### Determination of the biaxial strain in the (001) plane required for a target density in La2PtSi6 (Amm2)

The density of La2PtSi6 (Amm2) was calculated with UPET at the PET-OMat-S level for several values of the biaxial strain in the (001) plane, until a value of 5.795 g/cm³ was reached within 0.010 g/cm³. Runs can be performed only at the settings -2.4, -1.6, -0.8 and 0 %, and no intermediate values are accessible.

The first calculation, performed at -2.4 %, yielded 5.935 g/cm³.

The value obtained so far was too high. Since stretching a crystal usually lowers its density, the search moved to -0.8 %, which gave 5.802 g/cm³.

The target of 5.795 g/cm³ is thus met within the tolerance, and the search was concluded after two runs.